The biaxial strain in the (100) plane at which the volume per atom of Cu2HgSiTe3Se (Cm) reaches 26.67 Å³, within 0.05 Å³, is sought by calculations with PBEsol in VASP. Only the settings 0, +1, +2 and +3 % are available for runs.

A first run is made at +3 % and gives 27.03 Å³. The value obtained so far is too high. Since stretching a crystal usually gives it more volume, +1 % was run next, and 26.35 Å³ was obtained. By linear estimate, the target should be reached at about +1.9 %. The next run is therefore made at +2 %, which gives 26.69 Å³. The result is close enough to 26.67 Å³, so the search is ended. In total, three runs were made.